Finding the biaxial strain in the (001) plane that gives TiO2 (C2/m) a target volume per atom

We determine, through calculations with Buckingham in LAMMPS, the biaxial strain in the (001) plane at which the volume per atom of TiO2 (C2/m) equals 11.864 Å³ within 0.030 Å³. Runs were possible at -3, -2, -1 and 0 % and at no other settings, which limits the question to these points.

Starting at -1 %, the calculation returns 11.763 Å³. The value so far was too low. Because stretching a crystal usually gives it more volume, the next run used 0 %, which gave 11.936 Å³. The search ended without a match. The target of 11.864 Å³ lies between the results for -1 % and 0 %, which are adjacent among the available settings, yet both miss it by more than the tolerance. The nearest result is 11.936 Å³, for 0 %, and linear interpolation places the target at about -0.4 %.